The question here is which of 11 crystals of three elements has a mean nearest-neighbour distance of 1.918 Å, within 0.020 Å. The mean nearest-neighbour distance is calculated with r2SCAN+D3(BJ)-ATM in the unnamed plane-wave code, one candidate at a time. Before the search, we already know the mean atomic mass of each candidate, as listed below.

| candidate | structure | mean atomic mass (u) |
|---|---|---|
| Ga3InAs4 | P-43m | 78 |
| BaTiO3 | R3m | 47 |
| HgZnTe2 | P-4m2 | 130 |
| ScAlO3 | R3c | 24 |
| NbAsO4 | P-1 | 39 |
| Mo3SnS8 | Imm2 | 55 |
| YSc4N5 | I4/m | 34 |
| AlCuSe2 | P6_3/mmc | 62 |
| KNbO3 | R-3 | 36 |
| ScAlN2 | P4/mmm | 25 |
| GaInF6 | R-3 | 37 |

Among crystals of three elements, a higher mean atomic mass has mostly gone with a larger mean nearest-neighbour distance in earlier results. We use this to pick the next candidate.

We start with AlCuSe2. Its mean nearest-neighbour distance is 2.320 Å. The result lies above the target, so the search moves to a lower mean atomic mass. ScAlO3, at 24 u, gives 1.906 Å. So this is the crystal that was looked for, and no further candidates need to be checked.